# A screen of films that contain nitrogen by ionisation energy

Using PBEsol in the unnamed plane-wave code, we calculate the ionisation energy of 12 films that contain nitrogen one by one until one reaches 4.878 eV, within 0.090 eV. Values of the mean nearest-neighbour distance for all candidates, known from earlier calculations, are given here.

| candidate | crystal structure | film | mean nearest-neighbour distance (Å) |
|---|---|---|---|
| B2PN(11-20) | P3m1 | 5.8 Å | 1.5674 |
| GeSn2N4(010) | P2_1/m | 8.3 Å | 1.9008 |
| Ga2PN(11-20) | P3m1 | 3.5 Å | 1.9430 |
| GaN(110) | zinc blende | 9.5 Å | 1.9041 |
| Ca2PN3(001) | Cmce | 11.2 Å | 1.8741 |
| Sc3AlN4(11-20) | R-3m | 6.2 Å | 1.9995 |
| GaAgBrN(11-20) | R3m | 8.3 Å | 2.0816 |
| AlGa3In2N6(10-10) | P31m | 4.9 Å | 1.9105 |
| Ga4Sb2AsN(11-20) | – | 8 Å, N at the surface | 2.2286 |
| YSc2InN4(100) | I-4m2 | 9.3 Å | 2.2079 |
| Ca2NCl(11-20) | R-3m | 7.2 Å | 2.3865 |
| Ga5AsP3N(100) | Imm2 | 3.8 Å | 2.1800 |

To choose among the candidates, we use what earlier results for films that contain nitrogen show: a larger mean nearest-neighbour distance mostly comes with a lower ionisation energy.

The first calculation, for Ca2NCl(11-20), gives an ionisation energy of 2.917 eV. That is too low, so the next candidate has a smaller mean nearest-neighbour distance: Sc3AlN4(11-20), with 1.9995 Å. It gives 3.698 eV. The result falls short, and the next choice is Ca2PN3(001), whose mean nearest-neighbour distance of 1.8741 Å is smaller. It yields 4.249 eV. The value is too low. A smaller mean nearest-neighbour distance should help, so B2PN(11-20) (1.5674 Å) is next. Its result is 5.305 eV. No crystal was found. Taken together, the computed values and the search rule indicate that the wanted mean nearest-neighbour distance lies between 1.5674 Å and 1.8741 Å. None of the candidates not yet computed falls there. Of the crystals computed, B2PN(11-20) came closest, with 5.305 eV.